**In-plane stress of SiO2 (rutile) as a function of biaxial strain in the (100) plane**

We search for the biaxial strain in the (100) plane that brings the in-plane stress of SiO2 (rutile) to -6.10 GPa ± 0.60 GPa, using PBEsol in the unnamed code. The accessible settings are limited to -1, -0.5, +0.5 and +1 %.

A first calculation at +1 % returns 5.75 GPa. The search moves to -0.5 %, because the value is too high and more stretching needs more tensile stress. The result there is -2.89 GPa. A straight line through the last two results puts the target near -1.06 %. We run the nearest available setting, -1 %, and get -5.78 GPa. This is within the tolerance, so the search ends after three runs.

Below is a list of all runs, from first to last.

| strain (%) | in-plane stress (GPa) |
|---|---|
| 1 | 5.75 |
| -0.5 | -2.89 |
| -1 | -5.78 |